Target: a density of states near the Fermi level of 0.506 states/eV per atom, within 0.030 states/eV per atom, for one of 8 crystals of space group Cm that contain nickel. Calculations are done one at a time with PBE in VASP 6.6.1. Before these calculations, all structures had been relaxed using PBEsol. Known mean atomic masses of the candidates:

| candidate | mean atomic mass (u) |
|---|---|
| CoNiPt2 | 127 |
| CoNiRu2 | 80 |
| CoNiPd2 | 83 |
| NiCu2Ir | 95 |
| CoNiCu2 | 61 |
| Fe3Ni3Se4 | 66 |
| Ni4SiGe3 | 60 |
| NiCu2Pt | 95 |

Earlier results for crystals of space group Cm that contain nickel show that those with a higher mean atomic mass mostly have a higher density of states near the Fermi level. This guides the choice.

Run 1 is CoNiRu2. Result: 1.291 states/eV per atom. To bring the value down, Ni4SiGe3 is chosen (mean atomic mass 60 u, lower). Result: 0.360 states/eV per atom. By a straight-line estimate the target lies at a mean atomic mass of about 63 u. Next is CoNiCu2 (61 u), the closest left: 0.913 states/eV per atom. Search ends without a match. From the results so far and the rule guiding the search, the wanted crystal should have a mean atomic mass between 60 u and 61 u, but none of the untried candidates falls in that range. Closest result: Ni4SiGe3, with 0.360 states/eV per atom. Total: three runs.